# Screening crystals of three elements for a target Debye temperature

Which of 14 crystals of three elements has a Debye temperature of 497.6 K, within 20.0 K? We calculate the Debye temperature for one candidate at a time with PET-OMAD-S in UPET.

Earlier calculations give the volume per atom of each candidate, as listed below.

```
candidate          volume per atom (Å³)
AlIn4N5 (R3m)                    14.490
Ag2BrCl (P4/mmm)                 21.562
WMo3N4 (P2/m)                     9.829
TaNbN2 (Pc)                      10.671
LiIn2Ir (Heusler)                16.744
ScPdSi (Pnma)                    16.065
YInN2 (C2/m)                     13.495
Ba4TeS3 (Pm-3m)                  34.726
Ti3C2N (Immm)                     9.666
ZrHfC2 (P4/mmm)                  12.488
AgPtRu3 (R3m)                    14.305
SiSn3C4 (P-43m)                  14.329
KMgBi (P4/nmm)                   32.907
NaBiS2 (R-3m)                    23.488
```

Among crystals of three elements, a larger volume per atom mostly goes with a lower Debye temperature, according to earlier results. The search uses this to choose among the candidates.

We start with NaBiS2, which gives 256.5 K.

This is too low, so the next candidate has a smaller volume per atom: SiSn3C4, at 14.329 Å³. It gives 510.2 K.

This crystal is the one the search looks for, so the search ends here.